We sought the pressure at which CdS (wurtzite) had a minimum direct gap of 1.263 eV, within 0.007 eV, and answered the question with PBE+D4 in VASP 6.6.1. No settings other than 0, 1, 2 and 4 GPa could be used for the runs.

The search began at 0 GPa, where the value came out at 1.192 eV. The opening run sat at the limit of the available settings and fell short of the target. With every remaining setting lying on one side, 1 GPa followed and gave 1.229 eV. By a linear estimate through the last two points, the target lay at about 1.9 GPa. At 2 GPa, the nearest setting that could be used, the result was 1.263 eV. Since the value was within the tolerance, the search concluded, having required three runs in all.